Aim of this series: pick out, from 11 films with (010) faces, a crystal with a minimum direct gap of 0.70 eV within 0.08 eV, calculating one candidate at a time with PBEsol in VASP 6.6.1.

For each candidate the mean nearest-neighbour distance had been calculated before. The table gives these values.

| candidate | crystal structure | film | mean nearest-neighbour distance (Å) |
|---|---|---|---|
| Ga3AsP2(010) | Cm | 17.5 Å | 2.360 |
| ZnCdHgTe3(010) | Imm2 | 6.7 Å | 2.695 |
| NaNO2(010) | Imm2 | 10.8 Å | 1.543 |
| Bi2Sb2Te3Se3(010) | C2/m | 6.3 Å | 2.739 |
| Ga3InSbAs3(010) | Cm | 4.2 Å | 2.459 |
| Al2GaInN4(010) | Cm | 6.5 Å | 1.876 |
| CdBiS2Br(010) | C2/m | 6.0 Å | 2.594 |
| SnSiO4(010) | Pc | 16.0 Å | 1.684 |
| HfTiO4(010) | P2_12_12 | 7.6 Å | 1.907 |
| Ga3SbAs2(010) | Imm2 | 12.3 Å | 2.483 |
| BiSb3Te6(010) | Cm | 4.3 Å | 2.813 |

Earlier results for films with (010) faces showed that those with a larger mean nearest-neighbour distance mostly had a smaller minimum direct gap. This guided the choice of candidates.

1. Run 1 was on Al2GaInN4(010). The minimum direct gap came to 1.61 eV.
2. Result too high. Moved to a larger mean nearest-neighbour distance with Ga3AsP2(010) (2.360 Å): 1.25 eV.
3. The last result was above the target. Next was ZnCdHgTe3(010), chosen for its larger mean nearest-neighbour distance of 2.695 Å, and it gave 1.19 eV.
4. Too high, so a crystal with a larger mean nearest-neighbour distance was taken next: BiSb3Te6(010) (mean nearest-neighbour distance 2.813 Å). It gave 0.73 eV.

The value fell within the tolerance, so the search ended with this crystal.